We look for a band gap of 4.458 eV, to within 0.200 eV, among 16 crystals that contain tantalum, calculating the candidates one by one with AM05 in Quantum ESPRESSO 7.5. The geometries were not relaxed in this step, but earlier with PBEsol. Each candidate comes with a known mean atomic mass, as listed below.

```
candidate,structure,mean atomic mass (u)
NaLiTa2O6,R3,48.8
Ta4Si3Ge,Pmmm,110.1
TaInO4,Cmcm,60.0
Ba2TaBiO6,Pmm2,76.1
KLiTa2O6,R3,50.4
TaSbO5,I4mm,54.7
ZrHf2TaO8,Pmm2,63.1
TaCrO4,Cmmm,49.5
Sr2LaTaO6,R-3,59.1
Ta2O5,Pmm2,63.1
TaO2F,P4/mmm,58.0
TaNbN2,P-3m1,75.5
Sr2ScTaO6,R-3,49.7
HfTaNb2N4,P3m1,75.2
Ta2ZnO6,C2/m,58.1
LuTaO4,P-4m2,70.0
```

To choose the next candidate, we rely on a trend seen in earlier results for crystals that contain tantalum: a higher mean atomic mass mostly comes with a smaller band gap.

We start with Ta2ZnO6, which gives 3.817 eV. The value is too low. KLiTa2O6 has a lower mean atomic mass, namely 50.4 u, so it comes next, giving 4.590 eV. This crystal meets the target of 4.458 eV within the tolerance, which ends the search after two runs.